## Tuning the band gap of GaAs (wurtzite) by shear strain between [0001] and [1-100]

Goal: a band gap of 0.623 eV (within 0.006 eV) for GaAs (wurtzite), reached by changing the shear strain between [0001] and [1-100]. Calculations were done with PBEsol+D3(BJ) in SIESTA. Calculations could be set up at 0, +1.8, +3.6 and +5.4 % and at no other settings.

Starting at 0 %, we obtained 0.641 eV.

After the first run at the end of the range gave too high a value, the only settings left were on one side of it. We ran +1.8 % next. The result was 0.623 eV. This was within the tolerance, so the search ended after two runs.